# Matching a required density within crystals that contain nitrogen

The search covers 13 crystals that contain nitrogen. Target: a density of 6.15 g/cm³, tolerance 0.20 g/cm³. Each candidate is calculated separately with optB88-vdW in SIESTA. Each candidate's mean atomic mass is available in advance, as listed:

```
candidate          mean atomic mass (u)
ScInN2 (P4/mmm)                      47
ScZn2PN4 (I-4)                       33
Al4PN3 (Cm)                          23
Ti2NiCN2 (P3m1)                      32
AlIn5As4N2 (Pmm2)                    77
GaBPN (P3m1)                         31
Ga2PN (P-4m2)                        46
HfTi3AlN3 (P-6m2)                    49
BN (zinc blende)                     12
Hf2CN (P4/mmm)                       96
H3C4S2NO (P-1)                       13
ZnSiN2 (R-3m)                        30
Sc4AlN5 (I4/m)                       28
```

For crystals that contain nitrogen, earlier results show that those with a higher mean atomic mass mostly have a higher density. The next candidate is chosen on this basis.

The search starts with Al4PN3, which gives 2.88 g/cm³.

To raise the value, a crystal with a higher mean atomic mass is taken: HfTi3AlN3, at 49 u. Its result is 6.69 g/cm³.

From a straight line through the two latest results, the target corresponds to a mean atomic mass of about 45 u. The next candidate is Ga2PN, at 46 u, with a result of 4.70 g/cm³.

The last value is too low. Moving to a higher mean atomic mass, the next candidate is ScInN2, with 47 u. It gives 6.28 g/cm³.

This crystal is the one sought. The search is complete.